# Finding the strain along [001] under uniaxial stress at which Cd2SeS (P-4m2) reaches the wanted volume per atom

To see where the volume per atom of Cd2SeS (P-4m2) comes to 27.66 Å³ within 0.01 Å³, I varied the strain along [001] under uniaxial stress and calculated each case with rev-vdW-DF2 in CP2K. I can't choose the setting freely. The runs can be done at -1, 0, +1 and +2 % and at no other values.

The first calculation was at 0 %. It came out at 27.69 Å³.

The last result was too high, and since stretching a crystal usually gives it more volume, -1 % was the sensible next setting. That run gave 27.65 Å³.

Close enough to the target, so I stopped here.